The aim is to find the thickness of a film with (110) faces at which WSi2 (I4/mmm) has a density of states near the Fermi level of 0.693 states/eV per atom to within 0.010 states/eV per atom, using LDA in SIESTA 5.4.2. Relaxation of the structures had been done with PBEsol ahead of these runs. The settings open to us are limited to 6.8, 9.1, 11.3 and 13.6 Å.

A first calculation at 13.6 Å yields 0.430 states/eV per atom. The opening run used the end setting and fell short. Only one side of the range is left to try, so the next run uses 11.3 Å, giving 0.453 states/eV per atom. Since the last step did not go far enough, we went on to 9.1 Å. It gives 0.471 states/eV per atom. Right direction, not far enough: the run at 6.8 Å yields 0.691 states/eV per atom. Close enough to 0.693 states/eV per atom, so the search is complete.